Matching a wanted volume per atom within crystals of two elements

Among 10 crystals of two elements, one is sought whose volume per atom is 6.18 Å³ within 0.90 Å³. Calculations with PBEsol in VASP are run on one candidate after another.

For guidance, here is the known mean atomic mass of each candidate.

| candidate | structure | mean atomic mass (u) |
|---|---|---|
| LaAg3 | Fm-3m | 115.6 |
| CuPt | R-3m | 129.3 |
| KZn | Fd-3m | 52.2 |
| NbP | zinc blende | 61.9 |
| NaI | P1 | 74.9 |
| CrN2 | Pnnm | 26.7 |
| TiH3 | Cu3Au type | 12.7 |
| VSi2 | I4/mmm | 35.7 |
| BaSi2 | CdI2 type | 64.5 |
| Ge8S7 | P1 | 53.7 |

In earlier results for crystals of two elements, the volume per atom was mostly larger where the mean atomic mass was higher. This helps decide which candidate to try.

1. We start with Ge8S7 and get 20.41 Å³.
2. That is above the target. A crystal with a lower mean atomic mass should help, so TiH3 (12.7 u) is next, giving 5.81 Å³.

This is the crystal we were looking for, so the search stops here.